### Candidates for a given density from crystals of space group I4_1/amd

The goal is to find, among 8 crystals of space group I4_1/amd, a crystal with a density of 4.84 g/cm³. A deviation of 0.20 g/cm³ is accepted. The density of each candidate is computed separately with PBE in VASP 6.6.1. The known mean atomic mass of each candidate is given in the following table.

```
candidate,mean atomic mass (u)
NbW,138.37
V2H,34.30
Mn3O4,32.69
ZrTiO4,33.85
YAlN2,35.98
HfNbO4,55.90
NaTmO2,55.98
VPbO4,53.69
```

Earlier results for crystals of space group I4_1/amd show that those with a higher mean atomic mass mostly have a higher density. This trend guides the choice of candidates.

We start with HfNbO4. The calculation gives 8.71 g/cm³. The target is lower than this result. A candidate with a lower mean atomic mass is therefore chosen. Mn3O4, at 32.69 u, gives 4.66 g/cm³. This crystal meets the requirement. The search ends after two runs.